In this part we want to find which of 10 crystals that contain scandium has an effective electron mass of 0.537 mₑ, within 0.020 mₑ. The effective electron mass is calculated for one candidate at a time with HSE06 in the unnamed plane-wave code.

Here are the band gaps of all the candidates, as found in earlier calculations.

| candidate | band gap (eV) |
|---|---|
| ScInS2 (P6_3/mmc) | 0.94 |
| Sc2Al2InN5 (C2/m) | 3.02 |
| YScO3 (Pmn2_1) | 3.74 |
| LiScO2 (R-3m) | 5.34 |
| Sc2TaN3O (Immm) | 1.02 |
| Sc2Ga2InN5 (C2/m) | 3.16 |
| Ca2ScBiO6 (R-3) | 4.07 |
| ScZnAsSe (R3m) | 2.30 |
| ScCuTe2 (I-42d) | 1.90 |
| ScGa2InS6 (Imm2) | 1.10 |

Earlier results for crystals that contain scandium show that those with a larger band gap mostly have a larger effective electron mass. We used this to guide which candidate to try.

1. First we calculated ScZnAsSe: 0.197 mₑ.
2. This is lower than we want, so we went to Ca2ScBiO6, whose band gap of 4.07 eV is larger. We get 0.732 mₑ.
3. Drawing a straight line through the two latest results, we expect the target near a band gap of 3.42 eV. The closest remaining candidate is Sc2Ga2InN5 at 3.16 eV, which gives 0.539 mₑ.

Since this is within the tolerance of the target, we can stop here.